So here's the problem: of 8 crystals of space group P3m1, which one has an elastic constant C11 of 226.41 GPa, to within 6.00 GPa? We'll compute the elastic constant C11 one candidate at a time, with PET-OMat-S in UPET 0.3.1. Each candidate's mean nearest-neighbour distance is already known from earlier calculations, and the table shows them.

| candidate | mean nearest-neighbour distance (Å) |
|---|---|
| NiSnN2 | 2.02 |
| Ti2CrMo5N8 | 2.13 |
| Si6Ge7Sn2C | 2.37 |
| Ti2Al9Ni2Cu2 | 2.50 |
| ZnSnN2 | 2.07 |
| Ga2InBi2P | 2.64 |
| CdCu3S4 | 2.30 |
| Al3In3As5P | 2.51 |

We can lean on what is known for crystals of space group P3m1. There, those with a larger mean nearest-neighbour distance have mostly shown a lower elastic constant C11, and this guides the choice.

The first candidate is Al3In3As5P, which gives 102.08 GPa. The result is below the target, so we pick a crystal with a smaller mean nearest-neighbour distance, namely CdCu3S4 at 2.30 Å, and get 90.60 GPa. Against what the rule of thumb suggests, CdCu3S4 takes us further from the target, which shows the mean nearest-neighbour distance isn't the whole story. Since that's too low, we look for a smaller mean nearest-neighbour distance. For ZnSnN2 the mean nearest-neighbour distance is 2.07 Å, and the result is 228.23 GPa. That is within the tolerance, so this crystal is the one we were looking for, found after three runs.